Goal: find the biaxial strain in the (100) plane at which the minimum direct gap of SiGeC14 (Imm2) equals 1.689 eV to within 0.020 eV. Method: PBE calculations in GPAW 26.7.0. The available settings are -0.75, 0, +0.75 and +1.5 %. Values between them cannot be run.

Run 1 is at 0 % and gives 1.534 eV.

Too low. A single run does not say which way to change the setting, so the next run is at -0.75 %. It gives 1.689 eV. This lies within the tolerance around the target, and the search is complete after two runs.